## Searching among films that contain arsenic for a given ionisation energy

Among 14 films that contain arsenic, we look for one with an ionisation energy of 4.83 eV, within 0.04 eV. The ionisation energy is calculated with PBE in PySCF for one candidate after another. Before these calculations, the structures were relaxed with a different method, PBEsol. For each candidate, the table lists the band gap from earlier calculations.

| candidate | crystal structure | film | band gap (eV) |
|---|---|---|---|
| In5As4P(11-20) | R3m | 4.3 Å | 1.60 |
| AlIn4AsP4(11-20) | R3m | 4.1 Å | 1.86 |
| AlIn2Sb2As(11-20) | P3m1 | 4.4 Å | 1.40 |
| AlInAs2(11-20) | R3m | 4.2 Å | 1.75 |
| CdAs(010) | Pbca | 11.7 Å | 0.48 |
| In2SbAs(110) | – | 9 Å, Sb at the surface | 0.65 |
| InAs(110) | zinc blende | 6.4 Å | 0.40 |
| B6As(0001) | R-3m | 7.9 Å | 1.32 |
| Ba2CdAs2(100) | Cmc2_1 | 4.6 Å | 1.08 |
| Al6SbAs2P3(100) | C2 | 12.0 Å | 0.88 |
| Al5Sb3As2(100) | I-4m2 | 8.5 Å | 0.71 |
| ScAlAsP(100) | Pmn2_1 | 6.1 Å | 0.89 |
| Al3In2As5(100) | I-4m2 | 8.3 Å | 1.03 |
| In3As2P(11-20) | P3m1 | 6.4 Å | 0.47 |

A useful guide comes from earlier results for films that contain arsenic. Those with a larger band gap mostly have a higher ionisation energy, so we pick candidates with this in mind. Starting with B6As(0001), we obtain 5.49 eV. Too high, then, and so the next candidate should have a smaller band gap. We take ScAlAsP(100) (0.89 eV) and find 4.85 eV. The search is finished, since this crystal comes close enough to 4.83 eV. It took two runs.